**Finding a target maximum zone-centre phonon frequency without LO shift within crystals of space group C222_1**

One candidate at a time, r2SCAN calculations in the unnamed code give the maximum zone-centre phonon frequency without LO shift of 9 crystals of space group C222_1 until one reaches 260 cm⁻¹, within 30 cm⁻¹.

The mean atomic mass is already known for every candidate:

| candidate | mean atomic mass (u) |
|---|---|
| Se2C | 56.7 |
| SiSe2 | 62.0 |
| AlGa2Sb2As | 80.8 |
| SnO2 | 50.2 |
| GeSe2 | 76.9 |
| TiO2 | 26.6 |
| SiS2 | 30.7 |
| SnSe2 | 92.2 |
| AlGa2AsP2 | 50.5 |

For crystals of space group C222_1, a higher mean atomic mass has mostly come with a lower maximum zone-centre phonon frequency without LO shift in earlier results, and the choice uses this.

To begin, SiSe2 was calculated. It gives 459 cm⁻¹. Too high. A crystal with a higher mean atomic mass comes next: GeSe2, at 76.9 u. It gives 295 cm⁻¹. Linear estimate from the last two results: a mean atomic mass near 80.1 u. Of the remaining candidates, AlGa2Sb2As, at 80.8 u, comes nearest. Result: 348 cm⁻¹. The result for AlGa2Sb2As moved away from the target, against the rule of thumb. Mean atomic mass is not all that counts. To bring the value down, the next candidate has a higher mean atomic mass: SnSe2 (92.2 u). It returns 253 cm⁻¹. Done in four runs: this crystal is the one that was looked for.